### Finding the biaxial strain in the (001) plane at which FeNiN (P4/mmm) reaches a chosen Fermi velocity

Using SIESTA with PBE, several runs were made to find the biaxial strain in the (001) plane at which FeNiN (P4/mmm) has a Fermi velocity of 2.62 ×10⁵ m/s, allowing a difference of 0.01 ×10⁵ m/s. It should be kept in mind that runs are possible only at 0, +0.5, +1 and +1.5 %.

The search starts at +1.5 %, where the result is 2.54 ×10⁵ m/s. Since the first result was too low and it came from the setting at the very end of the range, the search had to move in the only direction left. This led to +1 %, which gave 2.58 ×10⁵ m/s.

A linear estimate from the last two runs gives about +0.50 %. The next run is therefore made at +0.5 %, the nearest available setting, and gives 2.62 ×10⁵ m/s. This result is close enough to the target of 2.62 ×10⁵ m/s, and the search stops after three runs.